The pressure required for a given density of states near the Fermi level of Hf2CoNi2Si4 (Imm2)

For Hf2CoNi2Si4 (Imm2), the pressure is sought at which the density of states near the Fermi level equals 0.46 states/eV per atom, within 0.01 states/eV per atom. Calculations with PBE, carried out in VASP, provide the answer. Only the settings 0, 2.5, 5 and 10 GPa are accessible to calculation.

The first run, at 0 GPa, gives 0.68 states/eV per atom. A value that is too high at the extreme setting used first confines the search to one side. Accordingly, the next run is made at 2.5 GPa and gives 0.67 states/eV per atom. The previous step was in the correct direction but insufficient. Continuing to 5 GPa gives 0.65 states/eV per atom. Although the change moved toward the target, it fell short, so the search proceeds further, to 10 GPa. The result there is 0.46 states/eV per atom. The deviation from the target is within the tolerance, and the search ends here.